### A screen of crystals that contain barium by Fermi velocity

The candidates are 11 crystals that contain barium, and the target is a Fermi velocity of 3.97 ×10⁵ m/s, within 0.10 ×10⁵ m/s. Calculations with PBE in GPAW 26.7.0 treat them one at a time. Values of the mean nearest-neighbour distance, known from earlier calculations, are given for each candidate in the table below.

```json
[
  {"candidate": "BaAlSi (P-6m2)", "mean nearest-neighbour distance (Å)": 2.863},
  {"candidate": "BaZrS2 (R-3m)", "mean nearest-neighbour distance (Å)": 2.774},
  {"candidate": "BaScSiGe (Amm2)", "mean nearest-neighbour distance (Å)": 2.796},
  {"candidate": "BaPbP (P-6m2)", "mean nearest-neighbour distance (Å)": 3.130},
  {"candidate": "BaPtSb (P-6m2)", "mean nearest-neighbour distance (Å)": 2.983},
  {"candidate": "BaSb2 (P6/mmm)", "mean nearest-neighbour distance (Å)": 3.268},
  {"candidate": "BaPtO2 (R-3m)", "mean nearest-neighbour distance (Å)": 2.070},
  {"candidate": "BaGe (Cmcm)", "mean nearest-neighbour distance (Å)": 3.073},
  {"candidate": "BaSi2 (P6/mmm)", "mean nearest-neighbour distance (Å)": 2.779},
  {"candidate": "BaSi (Cmcm)", "mean nearest-neighbour distance (Å)": 2.962},
  {"candidate": "BaZn (CsCl type)", "mean nearest-neighbour distance (Å)": 3.558}
]
```

Earlier results show a trend among crystals that contain barium: the mean nearest-neighbour distance and the Fermi velocity mostly rise together, so a larger mean nearest-neighbour distance points to a higher Fermi velocity. The candidates are chosen accordingly.

For BaAlSi, the first candidate, the result is 4.42 ×10⁵ m/s. Since the result exceeds the target, the next choice is BaZrS2, whose mean nearest-neighbour distance of 2.774 Å is smaller. It yields 3.90 ×10⁵ m/s. With this result the crystal sought is found, and no further candidates are examined.